Selection among point defects in crystals that contain nitrogen by defect formation energy

This section searches 14 point defects in crystals that contain nitrogen for a defect formation energy of 5.04 eV within 0.30 eV, calculating one candidate after another with PET-MAD-S 1.6 in UPET.

The outward shift of the neighbours of each candidate is known from earlier calculations and is listed below.

```
candidate,crystal structure,defect,mean outward shift of neighbours (Å)
TaN,WC type,"N vacancy, cell of 35 atoms",0.003
ScAlGa3InN6,R3,"N vacancy (next to 3 Ga and 1 In), cell of 23 atoms",-0.024
Zr2Hf2CN3,Imm2,"N vacancy (site 1 of 3), cell of 31 atoms",0.032
ZrNbCN,P3m1,"Zr vacancy, cell of 35 atoms",0.080
Hf2Ti2CN3,P4/mmm,"Hf-on-Ti antisite, cell of 32 atoms",0.028
ZrTi2N3,P-3m1,"N vacancy (next to 3 Ti and 3 Zr), cell of 23 atoms",0.035
Ti2AlN,P6_3/mmc,"N vacancy, cell of 31 atoms",0.054
Zr2Ti3N5,C2/m,"N vacancy (next to 2 Ti and 4 Zr), cell of 29 atoms",0.010
Zr3HfN4,Imm2,"Zr vacancy (site 1 of 2), cell of 31 atoms",0.096
Hf3NbN4,Pm-3m,"Hf-on-Nb antisite, cell of 32 atoms",-0.043
HfNbCN,R3m,"Nb vacancy, cell of 27 atoms",0.067
Zr3HfCN3,Pmmm,"N-on-C antisite, cell of 32 atoms",0.021
MoN,P6_3/mmc,"Mo vacancy (site 1 of 2), −1% biaxial strain in the (0001) plane, cell of 31 atoms",0.040
HfTiN2,P4/mmm,"Hf vacancy, cell of 31 atoms",0.024
```

Rule from earlier results, limited to point defects in crystals that contain nitrogen: a larger outward shift of the neighbours mostly goes with a higher defect formation energy. This rule guides the choice. The N vacancy in ZrTi2N3 is calculated first. Its defect formation energy is 2.77 eV. The result falls short of the target. The next candidate has a larger outward shift of the neighbours: the Zr vacancy in ZrNbCN (0.080 Å), giving 4.80 eV. With this result the crystal matches the target of 5.04 eV within the tolerance, and the search stops.